### Biaxial strain in the (0001) plane and the Fermi velocity of La (hcp)

At which biaxial strain in the (0001) plane does the Fermi velocity of La (hcp) come to 3.742 ×10⁵ m/s, within 0.009 ×10⁵ m/s? I used PBEsol calculations in VASP 6.6.1 to find out. Calculations are possible at -1.6, -0.8, 0, +0.8 and +1.6 % only, and at no other setting.

My first run was at 0 %, and the result is 3.763 ×10⁵ m/s.

Since the result is too high and one run cannot show the direction, I ran a second calculation at -0.8 %. The result is 3.797 ×10⁵ m/s.

Drawing a straight line through the last two points puts the target at about +0.49 %. At +0.8 %, the closest available setting, the result is 3.718 ×10⁵ m/s.

The target of 3.742 ×10⁵ m/s lies between the results for 0 % and +0.8 %, two neighbouring settings, but neither result is within the tolerance. The closer of the two is 0 %, with 3.763 ×10⁵ m/s. A straight line between the two results reaches 3.742 ×10⁵ m/s at about +0.37 %.